The shear modulus of crystals that contain niobium and the search for a wanted value

Among 12 crystals that contain niobium, the task is to identify a crystal whose shear modulus equals 83 GPa within 5 GPa. Each candidate in turn is calculated with PET-MAD-S 1.6 in UPET. Earlier calculations provide the formation energy of each candidate, and the table below summarises them.

<table>
<tr><th>candidate</th><th>formation energy (eV/atom)</th></tr>
<tr><td>TiNb3N4 (Imm2)</td><td>-1.50</td></tr>
<tr><td>HfNb2WN4 (P-6m2)</td><td>-1.15</td></tr>
<tr><td>HfNb2MoN4 (Pmm2)</td><td>-1.26</td></tr>
<tr><td>TiNb3WC5 (R3m)</td><td>-0.60</td></tr>
<tr><td>HfNbV4 (R-3m)</td><td>0.02</td></tr>
<tr><td>TiNb2AlC2 (P6_3/mmc)</td><td>-0.80</td></tr>
<tr><td>TiTa2NbC4 (P2/m)</td><td>-0.83</td></tr>
<tr><td>NbMo (CsCl type)</td><td>-0.10</td></tr>
<tr><td>Nb12BiSb3 (Fm-3)</td><td>-0.28</td></tr>
<tr><td>Nb3Ga3N8 (Pm)</td><td>-0.76</td></tr>
<tr><td>TiTa2NbC4 (R3m)</td><td>-0.83</td></tr>
<tr><td>TaNbC2 (Cm)</td><td>-0.72</td></tr>
</table>

Earlier results suggest a useful rule for crystals that contain niobium: where the formation energy is higher, the shear modulus is mostly lower. The search followed this rule in choosing candidates.

For TiTa2NbC4 (P2/m), the first candidate, the shear modulus is 164 GPa. Since the result lies above the target, the next candidate should have a higher formation energy. This is NbMo, with -0.10 eV/atom, and its calculation gives 61 GPa. A straight line through the last two results puts the target at a formation energy of about -0.26 eV/atom. Of the remaining candidates, Nb12BiSb3 comes nearest, with -0.28 eV/atom, and it gives 82 GPa. This value meets the target within the tolerance, so this crystal is the one being looked for.